For SrN6 (Fddd), I look for the thickness of a film with (010) faces that brings the mean nearest-neighbour distance to 1.395 Å, with a tolerance of 0.001 Å. Each run is a PET-OMat-S calculation in UPET. I can only run the calculation at the following settings: 5.7, 8.6, 11.5 and 14.4 Å.

I start with a run at 8.6 Å and obtain 1.389 Å. This falls short of the target. To learn which way the value moves, I need a second run, and at 11.5 Å I get 1.393 Å.

The direction was right and the step too small. At 14.4 Å, further on, the value is 1.395 Å. That is close enough to the target of 1.395 Å, and I stop after three runs.